We want the minimum direct gap of SiO2 (P3_121) to come to 8.113 eV, give or take 0.020 eV, and we look for the pressure that does this. Each run is an HSE06@PBE calculation in GPAW. Keep in mind that the structures were not relaxed with the same method: the relaxation was done with PBEsol. Keep in mind that runs are possible only at 0, 2, 4 and 8 GPa.

We start at 0 GPa and obtain 7.970 eV.

The first run used a setting at one end of the range, and its value came out too low. That leaves only settings on one side, so the next run uses 2 GPa, which gives 8.106 eV. This is close enough to 8.113 eV, so the search is complete after two runs.